Calculations with PBE in the unnamed plane-wave code are used to find the pressure that gives Cs2O2 (Immm) a minimum direct gap of 1.56 eV, with a tolerance of 0.03 eV. Runs are available at -1, 0, 0.3, 0.7, 3, 5, 7.5 and 10 GPa and at no intermediate or further settings.

At 0 GPa, the first calculation gives 1.73 eV.

Too high a value was obtained. With only one run the direction is unknown, so a second one is done at 0.7 GPa. It gives 1.81 eV.

From the last two runs, a linear estimate gives roughly −1.49 GPa. The next run is therefore at −1 GPa, the nearest possible setting, and gives 1.57 eV.

Since this is close enough to 1.56 eV, the search is complete.

All runs described above are summarised in the following table in chronological order.

| pressure (GPa) | minimum direct gap (eV) |
|---|---|
| 0 | 1.73 |
| 0.7 | 1.81 |
| −1 | 1.57 |